Screening crystals of two elements for a target mean nearest-neighbour distance

The search covers 15 crystals of two elements, with a target mean nearest-neighbour distance of 2.413 Å and a tolerance of 0.030 Å. The mean nearest-neighbour distance of one candidate at a time is calculated with PBE in VASP.

The candidates and their known mean atomic mass are as follows.

| candidate | mean atomic mass (u) |
|---|---|
| Cd3Mo (Cu3Au type) | 108 |
| CoH (rock salt) | 30 |
| NiSi (P6_3/mmc) | 43 |
| TaAg3 (Fm-3m) | 126 |
| Mn3Fe2 (I4/mmm) | 55 |
| Fe4Ni3 (C2/m) | 57 |
| NaAu5 (P6/mmm) | 168 |
| LaSi (Cmcm) | 83 |
| Al2Mo (P4/mmm) | 50 |
| Ge3Pb (P6_3mc) | 106 |
| NbMn (R-3m) | 74 |
| AgBi2 (P6/mmm) | 175 |
| Ta3Ag (Cu3Au type) | 163 |
| Au2Pb (cubic Laves) | 200 |
| AuPt (CsCl type) | 196 |

The choice of candidates follows a trend seen in earlier results for crystals of two elements, where a higher mean atomic mass mostly goes with a larger mean nearest-neighbour distance. First, LaSi is calculated. Its mean nearest-neighbour distance is 2.821 Å. This is above the target, so the next candidate has a lower mean atomic mass: CoH, with a mean atomic mass of 30 u. It gives 1.850 Å. From a straight line through the last two results, the target corresponds to a mean atomic mass of about 61 u. The nearest candidate left is Fe4Ni3, with 57 u. It gives 2.438 Å. The search ends here, since this crystal meets the target within the tolerance.